Calculations with PBEsol in VASP are used to find the biaxial strain in the (010) plane at which the volume per atom of Sb4Te3Se2S (Cm) comes to 30.0 Å³, to within 0.1 Å³. Calculations are available only at 0, +1.5, +3 and +4.5 %.

At +1.5 %, the starting point, the calculation gives 28.7 Å³. The value obtained so far is too low. Since stretching a crystal usually gives it more volume, the next setting is +3 %, which gives 29.3 Å³.

A linear estimate from the last two runs places the target at about +4.7 %. The run is made at +4.5 %, the nearest available setting, and gives 30.0 Å³. This satisfies the tolerance. The search therefore ends, having required three runs in total.